The aim is a mean nearest-neighbour distance of 2.5132 Å (tolerance 0.0010 Å) for Si5Sn2Pb (Cmm2), to be reached by adjusting the biaxial strain in the (001) plane. All runs are carried out with tblite 0.8.0 at the GFN1-xTB level. Only the settings -1, 0, +1 and +2 % can be used for runs.

Starting at 0 %, the calculation yields 2.4979 Å.

So far the value is too low. It is known that stretching a crystal usually moves its atoms apart, and the search is therefore moved to +2 %, where 2.5132 Å results.

With this result inside the tolerance, the search is complete after two runs.